Among 8 crystals that contain carbon, a crystal with a minimum direct gap of 1.923 eV ± 0.030 eV is sought. Candidates are calculated one after another using VASP 6.6.1 at the HSE06 level. The crystal structures used here had previously been relaxed with PBE+D3(BJ). The candidates and their previously known mean atomic masses are as follows.

| candidate | mean atomic mass (u) |
|---|---|
| SrGeCO (P3m1) | 47.1 |
| GeC (P6_3/mmc) | 42.3 |
| GeSiC2 (P-6m2) | 31.2 |
| VSbC2 (R3m) | 49.2 |
| SiC (P6_3/mmc) | 20.0 |
| BaGeCO (P3m1) | 59.5 |
| CuH4C5SN3 (P2_1) | 14.4 |
| Ge2CO2 (I-4m2) | 37.9 |

In earlier results for crystals that contain carbon, the mean atomic mass and the minimum direct gap mostly move in opposite directions: a higher mean atomic mass goes with a smaller minimum direct gap. This trend is used in selecting the next candidate.

A first calculation for GeC gave a minimum direct gap of 1.961 eV.

As the last result is too high, SrGeCO, with a higher mean atomic mass (47.1 u), was calculated next and gave 2.351 eV.

The result for SrGeCO moved away from the target, contrary to the rule of thumb, so the mean atomic mass is evidently not the only factor. The search continues. To bring the value down, the search moved to a higher mean atomic mass: BaGeCO, with 59.5 u, gave 1.917 eV.

The result lies within the tolerance, and the crystal is taken as the one that was looked for.